The task is to locate the strain along [110] under uniaxial stress at which MgAg (CsCl type) reaches a Fermi velocity of 12.573 ×10⁵ m/s, with a tolerance of 0.006 ×10⁵ m/s. Calculations were done with PBE in VASP. Only the following settings can be checked: -1.5, 0, +1.5 and +3 %.

Run 1 was made at 0 % and gave 12.631 ×10⁵ m/s. Since the value is too high and the direction is not yet known, a second run was made at -1.5 %. It gives 12.654 ×10⁵ m/s. A straight line through the last two runs reaches the target at about +3.8 %. The nearest available setting is +3 %, which gives 12.535 ×10⁵ m/s. On a linear estimate the target lies at about +1.6 %. Running at the nearest available setting, +1.5 %, yields 12.573 ×10⁵ m/s. The result meets the target (12.573 ×10⁵ m/s) within tolerance. Search complete.